I look among 9 sheets that contain germanium for one with an ionisation energy of 4.513 eV, within 0.030 eV. Each candidate is calculated separately with PBEsol in GPAW 26.7.0 with local orbitals. For each candidate, the band gap is known from earlier work, and I collect the values in the following table.

```
candidate    band gap (eV)
GeBi2Te4             1.010
Ge2SeS               1.040
ZnGeCl6              2.596
Si3GeSn2P6           1.468
Si3Ge2SnP6           1.609
GeSb2Te4             0.760
GeS                  1.310
Si6GeSn5P12          1.361
Sc2GeTe4             0.793
```

In earlier results for sheets that contain germanium, the band gap and the ionisation energy mostly rise together: a larger band gap usually means a higher ionisation energy. I let this guide the search. I begin the search with GeS and obtain 4.728 eV. Since the value is too high, I move to Ge2SeS, whose band gap is smaller at 1.040 eV. The result is 4.521 eV. With this result I have found the crystal I was looking for.